The aim is to find the biaxial strain in the (001) plane that brings the in-plane stress of CsCSN (Pnma) to 0.19 GPa, within 0.02 GPa. This is done by a sequence of calculations with PBEsol in VASP. The settings open to calculation are restricted to -1, -0.5, +0.5 and +1 %.

The starting point is −0.5 %, for which −0.10 GPa is found.
Because the current result is too low and more stretching needs more tensile stress, the search proceeds to +0.5 %. The value found there is 0.09 GPa.
A straight line drawn through the last two points meets the target at about +1.03 %. The next run is carried out at the nearest available setting, +1 %, with the result 0.19 GPa.
With this result the target of 0.19 GPa is reached within the tolerance, and the search is ended.